**Choosing the shear strain between [110] and [001] that gives InN (zinc blende) a target mean nearest-neighbour distance**

At which shear strain between [110] and [001] does InN (zinc blende) reach a mean nearest-neighbour distance of 2.1354 Å, within 0.0007 Å? This is answered with HSEsol calculations in VASP. Only the settings 0, +2.25, +4.5 and +6.75 % are available for calculation.

The search starts at 0 %, which gives 2.1419 Å.

At the starting setting, which lies at one end of the range, the value came out too high. All remaining candidates lie on one side of this setting. Of these, +2.25 % was run next. Its result is 2.1355 Å. The deviation from 2.1354 Å is within the tolerance. In total, the search took two runs.